This search targets a band gap of 5.6 eV (within 0.1 eV) for BN (P-6m2), varying the share of B replaced by Al. All runs use HSE06@PBE in GPAW. All structures had been relaxed with rVV10 before these calculations. Runs can be performed at 0, 16.7, 50, 83.3 and 100 %, but not at any intermediate setting.

We start at 83.3 %, which gives 3.3 eV. That is below the target. A second run, at 100 %, gives 3.0 eV and shows the direction. The last step went the wrong way, so we try 50 %, on the other side, which gives 4.1 eV. Not far enough yet. Continuing to 16.7 % gives 5.2 eV. The last two runs suggest, on a straight line, a setting of about 5 %. We use 0 % and get 5.6 eV. This lies within the tolerance, which completes the search.